## Which of the crystals of four elements has the wanted effective electron mass

Let us find, among 11 crystals of four elements, one whose effective electron mass is 0.31 mₑ within 0.02 mₑ. We calculate the candidates one by one with LDA in VASP 6.6.1.

From earlier calculations we already know the band gap of every candidate:

| candidate | structure | band gap (eV) |
|---|---|---|
| La2ScAlO6 | P4/mmm | 2.816 |
| AlGa6InAs8 | I-42m | 0.525 |
| Zn6Te3SeS2 | Cm | 0.951 |
| Al2Ga2PN3 | I-42m | 0.682 |
| Al2Ga2P3N | I-42m | 0.772 |
| Ba2TaSbO6 | Fm-3m | 1.530 |
| ScAl4InN6 | Cm | 2.746 |
| AlIn7As2P6 | Pm | 0.560 |
| Lu2YGaO6 | P-6m2 | 2.967 |
| CsHgSbS3 | Cmc2_1 | 1.166 |
| MgCdSn2O4 | P4mm | 0.558 |

This trend holds for crystals of four elements in earlier results: a larger band gap mostly comes with a larger effective electron mass. It helps us decide which candidate to try. Our first calculation is for Lu2YGaO6, and it gives an effective electron mass of 0.42 mₑ. Since the result exceeds the target, the next candidate has a smaller band gap. This is ScAl4InN6 (2.746 eV), which gives 0.31 mₑ. This crystal meets the target, and we have found it after two runs.